For GaAl3N4 (Pm-3m), we look for the biaxial strain in the (001) plane that gives a density of 4.854 g/cm³ (within 0.007 g/cm³). Calculations with LAK in VASP will tell us. We can only run the calculation at a fixed set of settings. These are 0, +0.75, +1.5 and +2.25 %.

First try: +1.5 %. This gives 4.900 g/cm³. So far the value is too high. Since stretching a crystal usually lowers its density, the search moves to +2.25 %. That run gives 4.856 g/cm³. That is within the tolerance, so the search ends.